Which of 11 crystals of space group R3m has an elastic constant C13 of 32 GPa, within 4 GPa? The elastic constant C13 is calculated with MACE-MPA-0+D3(BJ) in MACE, one candidate at a time. Earlier calculations give the following values of mean nearest-neighbour distance for the candidates.

\begin{tabular}{lr}
\hline
candidate & mean nearest-neighbour distance (Å) \\
\hline
Cd2PbI6 & 3.081 \\
Hg2PbI6 & 3.097 \\
Ga2In2Te3S & 2.634 \\
MgZnSe2 & 2.494 \\
Ga4CdSb4S & 2.577 \\
BiAsTe2S & 2.882 \\
AlAgPt3O8 & 2.023 \\
Sc2Al2InN5 & 2.155 \\
Zn2PbI6 & 2.973 \\
Ga2AsP & 2.382 \\
GaTlTeSe & 2.656 \\
\hline
\end{tabular}

For crystals of space group R3m, earlier results suggest that a larger mean nearest-neighbour distance usually comes with a lower elastic constant C13, so the choice follows that trend. The first candidate is Zn2PbI6. Its elastic constant C13 comes out as 7 GPa. The result is below the target. The next candidate should have a smaller mean nearest-neighbour distance, and GaTlTeSe (mean nearest-neighbour distance 2.656 Å) gives 12 GPa. This is too low, so a crystal with a smaller mean nearest-neighbour distance is taken next: MgZnSe2, with 2.494 Å. It gives 36 GPa. Since this value is within the tolerance of the target, the crystal is the one sought, found after three runs.